The electron affinity of 13 films that contain sulfur is to be calculated with HSE06 in VASP, one candidate at a time, until one meets 3.0 eV within 0.1 eV. The calculations start from structures that had already been relaxed with PBE.

The band gap of each candidate is known from earlier calculations and is listed in the following table.

```json
[
  {"candidate": "Pb5Se4S(100)", "crystal structure": "Immm", "film": "8.7 Å", "band gap (eV)": 1.7},
  {"candidate": "ZnS(11-20)", "crystal structure": "R3m", "film": "3.8 Å", "band gap (eV)": 4.2},
  {"candidate": "Si7Se2S12(110)", "crystal structure": "–", "film": "14 Å, Se at the surface", "band gap (eV)": 3.1},
  {"candidate": "KYS2(11-20)", "crystal structure": "R-3m", "film": "6.1 Å", "band gap (eV)": 2.8},
  {"candidate": "CdHgS2(11-20)", "crystal structure": "R3m", "film": "8.4 Å", "band gap (eV)": 2.0},
  {"candidate": "BaS(110)", "crystal structure": "rock salt", "film": "11.4 Å", "band gap (eV)": 2.5},
  {"candidate": "MgCdS2(11-20)", "crystal structure": "P3m1", "film": "4.1 Å", "band gap (eV)": 3.9},
  {"candidate": "PbS(110)", "crystal structure": "rock salt", "film": "8.5 Å", "band gap (eV)": 2.1},
  {"candidate": "ZnCdSeS(11-20)", "crystal structure": "P3m1", "film": "8.2 Å", "band gap (eV)": 2.8},
  {"candidate": "Cd3SeS2(11-20)", "crystal structure": "P3m1", "film": "6.4 Å", "band gap (eV)": 2.6},
  {"candidate": "Li4SeS(11-20)", "crystal structure": "R-3m", "film": "4.2 Å", "band gap (eV)": 4.1},
  {"candidate": "ZnHg2SeS2(11-20)", "crystal structure": "P3m1", "film": "8.3 Å", "band gap (eV)": 1.8},
  {"candidate": "Mg2SeS(11-20)", "crystal structure": "R3m", "film": "10.3 Å", "band gap (eV)": 3.8}
]
```

Since earlier results for films that contain sulfur show a larger band gap mostly accompanying a smaller electron affinity, the search among them relied on this tendency.

1. The first calculation, for KYS2(11-20), yields 2.0 eV.
2. The result is below the target, so ZnHg2SeS2(11-20), with a smaller band gap of 1.8 eV, is calculated next and gives 4.4 eV.
3. From the last two results, a linear estimate suggests a band gap of about 2.4 eV. Among the remaining crystals, BaS(110) (2.5 eV) lies nearest and gives 1.8 eV.
4. A straight line through the last two results puts the target at a band gap of about 2.2 eV. Of the remaining candidates, PbS(110) comes closest (2.1 eV), and it gives 3.1 eV.

Its value matches the target of 3.0 eV within the tolerance, so this crystal is the one the search was looking for.